Using r2SCAN in VASP 6.6.1, I searched for the strain along [0001] under uniaxial stress at which Si2GeC (P3m1) has a maximum zone-centre phonon frequency without LO shift of 752.9 cm⁻¹, with a tolerance of 2.0 cm⁻¹. It should be said that runs could only be carried out at -3.6, -2.4, -1.2 and 0 %, and no intermediate settings were considered.

I started at 0 %, which gives 720.4 cm⁻¹.

The first run used the setting at one end of the available range, and the value it gave was too low. This meant that only the settings on one side of it were left to try, so the next run used -2.4 %, which gave 753.8 cm⁻¹. As this falls within the tolerance, no further runs were needed.